Pressure and the lattice parameter c of Zn2PH (P-6m2)

The task is to find the pressure that brings the lattice parameter c of Zn2PH (P-6m2) to 4.552 Å. A deviation of up to 0.004 Å is accepted. We use r2SCAN in GPAW 26.7.0. The calculations can be done at 0, 2, 4 and 6 GPa only.

The first run, at 0 GPa, gives 4.641 Å. The current result is too high. Because pressure usually shortens the lattice parameters, the search turned to 2 GPa, which gave 4.609 Å. By a linear estimate from the last two runs, the target lies near 5.6 GPa. The closest setting is 6 GPa. Its result is 4.553 Å. This is close enough to the target of 4.552 Å. The search stops here.